Biaxial strain in the (0001) plane and the volume per atom of ZnS (wurtzite)

For ZnS (wurtzite), the biaxial strain in the (0001) plane is sought at which the volume per atom equals 19.97 Å³, with a tolerance of 0.06 Å³. The values are obtained from calculations with PET-OMat-S in UPET 0.3.1. The set of permitted settings comprises -2, -1, 0, +1 and +2 % and nothing beyond these.

The first run, at 0 %, gives 20.23 Å³. The result so far is too high. The relation that stretching a crystal usually gives it more volume determines the side on which the search continues, and the calculation at -1 % yields 19.94 Å³. This agrees with the target within the tolerance, so no further calculation is required. An interpolation between the runs indicates that exactly 19.97 Å³ corresponds to about -0.90 %.